Runs with PET-OMat-S in UPET 0.3.1 are used to find the biaxial strain in the (001) plane that brings the mean nearest-neighbour distance of PdIr2 (I4/mmm) to 2.6854 Å, within 0.0020 Å. The choice is limited to -1.6, -0.8, 0, +0.8 and +1.6 %, since runs are possible only there.

The search starts at 0 %, which gives 2.6946 Å. -1.6 % comes next and gives 2.6781 Å. It was chosen because the value so far is too high and stretching a crystal usually moves its atoms apart. A linear estimate from the last two runs puts the target near -0.89 %. The closest available setting is -0.8 %, which gives 2.6863 Å. The result is within the tolerance, and no further run is needed.